The biaxial strain in the (0001) plane at which the in-plane stress of Ti2AlC (P6_3/mmc) reaches 6.3 GPa, within 0.7 GPa, is determined from calculations with PBEsol in the unnamed code. Runs can be carried out at -2, -1, +1 and +2 % and at no other settings.

The initial run is performed at -1 % and gives -3.7 GPa. Because more stretching needs more tensile stress, and the current value is too low, the search was moved to +2 %. There, 6.6 GPa was obtained. This result meets the target within the tolerance. The search was accordingly concluded, two runs having been made in all.